Among 13 crystals that contain copper, one with a phonon-limited resistivity at 300 K of 5.7 μΩ cm is sought. The tolerance is 0.5 μΩ cm. Calculations run one by one with the unnamed plane-wave code and PBEsol.

The table below lists one value per candidate. That value is the Drude plasma energy, taken from earlier calculations.

```
candidate          Drude plasma energy (eV)
NiCu3 (P4/mmm)                         6.43
In3NiCu (P3m1)                         5.68
ZnCu (CsCl type)                       9.76
Al4Cu (I4/mmm)                         9.28
AlCu2Ag (P-3m1)                        7.28
Ti2CuMo (Heusler)                      4.66
ZrAlCu2 (Heusler)                      5.36
CuPt (WC type)                         6.93
InCu2Sn (P-6m2)                        7.88
CuRu3 (P-6m2)                          6.67
Al3Cu (P4/mmm)                         9.37
CuW (P4/mmm)                           7.36
Al2CuAg (Pmm2)                         6.11
```

Earlier results for crystals that contain copper show a trend. Those with a higher Drude plasma energy mostly have a lower phonon-limited resistivity at 300 K. This guides the choice of candidate.

1. The first candidate is CuW. Its phonon-limited resistivity at 300 K comes out as 12.4 μΩ cm.
2. This is above the target. The next candidate should have a higher Drude plasma energy. The choice is Al3Cu (9.37 eV), which gives 4.0 μΩ cm.
3. The linear estimate from the last two results is a Drude plasma energy of roughly 8.96 eV. Al4Cu, with 9.28 eV, is the closest of those left, and its result is 4.7 μΩ cm.
4. A result that is too low calls for a lower Drude plasma energy. The candidate InCu2Sn has 7.88 eV. It yields 5.9 μΩ cm.

This is the crystal sought. The search stops after four runs.